### Selecting from crystals of space group Pm-3m by transverse speed of sound

Among 14 crystals of space group Pm-3m, we seek one with a transverse speed of sound of 2.49 km/s (within 0.10 km/s). Candidates are calculated singly, with LDA in Quantum ESPRESSO 7.5, until one meets this. For each candidate, the mean nearest-neighbour distance is already known from previous calculations. These values are collected below.

| candidate | mean nearest-neighbour distance (Å) |
|---|---|
| Sc3AlPb | 2.6995 |
| SrSn3Te4 | 3.1579 |
| Sc3GaPb | 2.6709 |
| La4Sb3As | 3.1620 |
| SrPb3S4 | 2.9268 |
| BaCd3F8 | 2.3550 |
| Ba3PbSe4 | 3.1968 |
| Mg3ZnO4 | 2.0889 |
| YPb3S4 | 2.8790 |
| BaMg3O4 | 2.3679 |
| Ti4C3N | 2.1190 |
| Ca4Se3O | 2.8011 |
| Li4IBr3 | 2.7278 |
| La4AsP3 | 2.9859 |

The choice is guided by earlier results for crystals of space group Pm-3m, in which those with a larger mean nearest-neighbour distance mostly have a lower transverse speed of sound.

The first candidate is BaMg3O4, whose transverse speed of sound comes out as 3.90 km/s. That is too high, so the next candidate is a crystal with a larger mean nearest-neighbour distance: Li4IBr3, whose mean nearest-neighbour distance is 2.7278 Å. It gives 2.23 km/s. The last two results, taken on a straight line, point to a mean nearest-neighbour distance of about 2.6718 Å. We therefore take Sc3GaPb, whose mean nearest-neighbour distance of 2.6709 Å is nearest, and obtain 2.63 km/s. The result is above the target. We therefore move to a larger mean nearest-neighbour distance and take Sc3AlPb (2.6995 Å), which gives 2.54 km/s. The result fits the target, so this is the crystal in question. In all, four runs were made.